Using GPAW with PBE0@PBE, the band gap is calculated for candidates from 10 crystals that contain indium, one at a time, until one reaches 3.67 eV within 0.07 eV. The crystal structures were relaxed beforehand with r2SCAN, a different method from the one used for the values here. The mean atomic mass is already known for every candidate and is listed below.

| candidate | structure | mean atomic mass (u) |
|---|---|---|
| AlIn3As2P2 | Amm2 | 72.9 |
| In2O3 | P3_121 | 55.5 |
| In2HgSe4 | I-4 | 106.6 |
| Al3Ga2In3As2P6 | P1 | 56.3 |
| In2BAsP2 | Imm2 | 62.9 |
| Mg2In2CdSiO8 | Cm | 39.1 |
| AlGa4InN6 | P3 | 42.1 |
| InAlN2 | I-42d | 42.5 |
| AlIn2N3 | I-4m2 | 49.8 |
| AlIn3O6 | Cm | 46.7 |

Among crystals that contain indium, a higher mean atomic mass has mostly gone with a smaller band gap in earlier results. This trend is used to choose which candidate to try.

The search starts with Al3Ga2In3As2P6, which gives 2.53 eV.

Since the result is below the target, Mg2In2CdSiO8 is chosen next for its lower mean atomic mass of 39.1 u. Its result is 3.74 eV.

This meets the target of 3.67 eV to within tolerance, and the search among the crystals ends.